### Finding the biaxial strain in the (001) plane at which SiO2 (rutile) reaches a target elastic constant C13

At which biaxial strain in the (001) plane does the elastic constant C13 of SiO2 (rutile) reach 197.9 GPa, within 2.0 GPa? This question is answered by calculations with PBEsol in Quantum ESPRESSO 7.5. Calculations can be carried out only at the following settings: -3, -2, -1 and 0 %.

A first calculation is made at 0 %. The result is 184.4 GPa.

An extreme setting was tried first. Its result falls short of the target, which leaves settings on one side only. Next: −1 %, with 196.9 GPa.

The result falls within the tolerance, and the search stops after two runs.